# Selection of crystals that contain aluminium by formation energy

This search looked among 14 crystals that contain aluminium for one with a formation energy of -0.606 eV/atom, within 0.100 eV/atom. Candidates were calculated one after another using MACE-MPA-0 in MACE 0.3.16.

For each candidate, the mean nearest-neighbour distance from earlier calculations is given here.

```
candidate            mean nearest-neighbour distance (Å)
GaAlAs2 (P3m1)                                     2.482
Al7InN8 (Cm)                                       1.913
AlGa3InSbAs4 (Cm)                                  2.522
AlIn3N4 (R3m)                                      2.071
ZrAl2PbO6 (I-42m)                                  2.026
LaScAl2O6 (P4/mmm)                                 1.999
GaAlAs2 (R3m)                                      2.478
SrAlSi (P-6m2)                                     2.770
Al2GaN3 (Cmc2_1)                                   1.912
MgAl4PbO8 (F-43m)                                  1.985
Al4GaP5 (R3m)                                      2.377
Ta4AlTe4Se4 (F-43m)                                2.578
LaAl2P (P6_222)                                    2.618
AlCu2Ag (P4mm)                                     2.582
```

Candidates were chosen using a trend seen in earlier results for crystals that contain aluminium, where a larger mean nearest-neighbour distance mostly came with a higher formation energy.

GaAlAs2 (P3m1) was taken as the first candidate. Its formation energy was -0.420 eV/atom.

This was too high, so a crystal with a smaller mean nearest-neighbour distance came next: GaAlAs2 (R3m), with a mean nearest-neighbour distance of 2.478 Å. It gave -0.421 eV/atom.

To bring the value down, a smaller mean nearest-neighbour distance was needed. Al4GaP5, with a mean nearest-neighbour distance of 2.377 Å, came next and gave -0.592 eV/atom.

This crystal met the target of -0.606 eV/atom and was therefore the one sought.